### Finding the share of Sn replaced by Ge that gives Sn3N4 (P6_3/m) a target lattice parameter a

Calculations with PET-OMat-S+D3(BJ) in UPET are used to find out at which share of Sn replaced by Ge the lattice parameter a of Sn3N4 (P6_3/m) equals 8.1447 Å, to within 0.0300 Å. Runs are available only at the following settings: 0, 33.3, 66.7, 83.3 and 100 %.

Starting at 0 %, the calculation returns 8.8753 Å.

Because the first run was made at an extreme setting and came out too high, every remaining choice lies on one side of it. The workflow therefore moves to 33.3 %, and this run returns 8.6428 Å.

The last step helped without going far enough, so the search goes on to 66.7 %. There the result is 8.3283 Å.

A straight line through the last two runs reaches the target at about 86 %. The nearest available setting is 83.3 %, which gives 8.1645 Å.

This result is within the tolerance, so the search ends here.

The table below lists every run described above, in the order in which it was made.

```json
[
  {"share replaced (%)": 0, "a (Å)": 8.8753},
  {"share replaced (%)": 33.3, "a (Å)": 8.6428},
  {"share replaced (%)": 66.7, "a (Å)": 8.3283},
  {"share replaced (%)": 83.3, "a (Å)": 8.1645}
]
```